## Adjustment of biaxial strain in its plane to meet a maximum zone-centre phonon frequency without LO shift specification for MoSeS (single layer)

This memo reports a search for the biaxial strain in its plane at which MoSeS (single layer) has a maximum zone-centre phonon frequency without LO shift of 446.2 cm⁻¹, to within 0.8 cm⁻¹. All runs use PBEsol in VASP 6.6.1. Only the following settings can be checked: -2, -1, 0, +1 and +2 %.

A first calculation at 0 % returns 441.9 cm⁻¹. Since the value is too low and the direction is not yet known, a second run was made at -1 %. It gives 445.9 cm⁻¹. That is within tolerance of the target, so the search stops here.